Task: set the biaxial strain in the (001) plane so that the mean nearest-neighbour distance of ZrHfO4 (P-4m2) is 2.0479 Å, within 0.0010 Å. Method: PBEsol. Program: Quantum ESPRESSO 7.5. Only the settings -2.25, -1.5, -0.75 and 0 % can be computed.

The search starts at 0 %. The result is 2.0703 Å.

Result so far: too high. From physics, stretching a crystal usually moves its atoms apart. The search therefore continues with -1.5 %, which gives 2.0553 Å.

Drawing a straight line through the last two results points to about -2.24 %. The next run is at -2.25 %, the nearest possible. It gives 2.0475 Å.

This is within the tolerance. The search ends.